The aim was to find the thickness of a film with (110) faces at which the mean nearest-neighbour distance of ScN (rock salt) reached 2.17 Å, within 0.01 Å. This was determined by calculations with PBE in Quantum ESPRESSO. The available settings were limited to 6.4, 9.6, 12.8 and 16 Å, and no runs were made at other values.

A first calculation at 6.4 Å yielded 2.08 Å. At the outermost setting, the first run had returned a value below the target. The search continued on the one remaining side with 12.8 Å, which gave 2.15 Å.

Since the previous step had not gone far enough, the next run went on to 16 Å. It gave 2.17 Å. With this value inside the tolerance, the search was complete after three runs.